Finding the biaxial strain in the (001) plane that gives LaGdCuO4 (I4mm) the wanted in-plane stress

The goal is an in-plane stress of −5.7 GPa for LaGdCuO4 (I4mm), within 0.5 GPa. We change the biaxial strain in the (001) plane and calculate the in-plane stress with PBE, using VASP. You can run the calculation at -1.5, -0.75, +0.75 and +1.5 %, but at no other setting.

At +1.5 %, the first run gives 4.9 GPa. The current value is too high. Because more stretching needs more tensile stress, the next setting is −0.75 %. This run gives −2.7 GPa. We draw a straight line through the last two results. It meets the target at about −1.64 %. We run at −1.5 %, the closest setting we have, and get −5.5 GPa. That meets the target of −5.7 GPa. No more runs are needed.